This page follows a search among 10 crystals of space group P2/m that contain nitrogen for a Young's modulus of 243.43 GPa, within 7.00 GPa. Each candidate gets its own PET-MAD-S 1.6 calculation in UPET.

We start from the volume per atom of each candidate, which earlier calculations provide. These values appear in the table below.

\begin{tabular}{lr}
\hline
candidate & volume per atom (Å³) \\
\hline
HfTi2NbN4 & 10.36 \\
Y2ScInN4 & 13.31 \\
ScInN2 & 11.93 \\
Ti2NbMoN4 & 9.91 \\
WMo3N4 & 9.98 \\
Y6ScGaN8 & 13.66 \\
NbMo3N4 & 10.21 \\
Y2ScAlN4 & 12.29 \\
Y2ScGaN4 & 12.60 \\
V6CN5 & 8.68 \\
\hline
\end{tabular}

We choose candidates using a trend from earlier results for crystals of space group P2/m that contain nitrogen: where the volume per atom is larger, the Young's modulus is mostly lower.

First comes HfTi2NbN4, with a result of 331.88 GPa. We need a lower result, so we take Y2ScGaN4, with a larger volume per atom of 12.60 Å³. The calculation gives 244.05 GPa. That makes this crystal the one we want, and we stop here.